**A search for volume per atom among crystals of space group R-3m**

Target: a volume per atom of 22.336 Å³, within 0.500 Å³. Candidates: 16 crystals of space group R-3m. Method: PBEsol in Quantum ESPRESSO, one calculation per candidate. The mean atomic mass of each candidate is already known and is listed below.

```
candidate	mean atomic mass (u)
ScNbC2	40
Zn2AlGa3O8	35
Rh4AsP	86
GaTlTe2	132
YSc6N7	33
FeRuSi4	45
CdPbS2	96
Li5BrCl4	26
GaAs	72
V2SiC	35
Mg3ZnSn2O8	36
GaAlAs2	62
CoCu2Ag	73
Na2NbMn3O8	31
KYF4	34
SiGe3	61
```

In earlier results for crystals of space group R-3m, a larger volume per atom mostly came with a higher mean atomic mass, so the mean atomic mass serves as a guide.

1. Candidate one is Li5BrCl4, and it gives 16.939 Å³.
2. The result is below the target. Moving to a higher mean atomic mass, we try SiGe3 (61 u), which gives 22.023 Å³.

That is a match, which ends the search after two runs.